The aim is to set the biaxial strain in its plane so that HfTeSe (single layer) reaches a maximum zone-centre phonon frequency without LO shift of 202.6 cm⁻¹, to within 1.0 cm⁻¹. Calculations with PET-OMAD-S in UPET 0.3.1 are used for this. Runs are only possible at 0, +1.2, +2.4 and +4.8 %.

The first run is at 0 %. It gives 207.7 cm⁻¹. The first setting was the outermost one available. Its value was too high. So the remaining choices all lie on one side. We try +2.4 % next and obtain 197.8 cm⁻¹. A straight line through the last two runs reaches the target at about +1.2 %. The nearest setting available is +1.2 %. It gives 202.8 cm⁻¹. That lies within the tolerance. The search is complete after three runs.